# Matching a wanted effective hole mass within crystals that contain sodium

Among 15 crystals that contain sodium, the workflow searches for one with an effective hole mass of 0.585 mₑ within 0.100 mₑ. The effective hole mass is obtained from PBEsol calculations in Quantum ESPRESSO, one candidate at a time. The table below lists the band gap of each candidate, taken from earlier calculations.

| candidate | structure | band gap (eV) |
|---|---|---|
| K3NaI4 | Pm-3m | 3.5 |
| NaSrP | P4/nmm | 0.3 |
| NaN3 | C2/m | 3.9 |
| NaNbS2 | P6_3/mmc | 0.6 |
| NaLiS2 | P-6m2 | 1.1 |
| NaNb2HO6 | R3 | 2.9 |
| Na2GeO3 | Cmc2_1 | 3.1 |
| NaLiTiMoO6 | R3 | 2.4 |
| CsKNaAlH6 | F-43m | 2.1 |
| NaCuO | I4/mmm | 1.3 |
| Na3As2PI2 | Fmm2 | 1.1 |
| Cs5NaSe3 | P-62m | 1.2 |
| NaScZr2O6 | I-42m | 3.1 |
| Na3SbS4 | I-43m | 1.8 |
| NaTaS3 | R3c | 0.8 |

Earlier results for crystals that contain sodium show that those with a larger band gap mostly have a larger effective hole mass. The next candidate is chosen with this in mind. The first crystal to be calculated is K3NaI4, and the result is 0.907 mₑ. To bring the value down, the next candidate should have a smaller band gap. The choice is Na2GeO3, at 3.1 eV, which gives 3.308 mₑ. Contrary to the rule of thumb, Na2GeO3 lies further from the target than the previous candidate. This shows that the band gap is not the only factor, and the search goes on. To bring the value down, the next candidate should have a smaller band gap. The choice is NaSrP, at 0.3 eV, which gives 0.175 mₑ. By a straight line through the two latest results, the target lies near a band gap of 0.7 eV. So next is NaNbS2, at 0.6 eV: 0.637 mₑ. With this result inside the tolerance, the crystal is identified, and the workflow stops after four runs.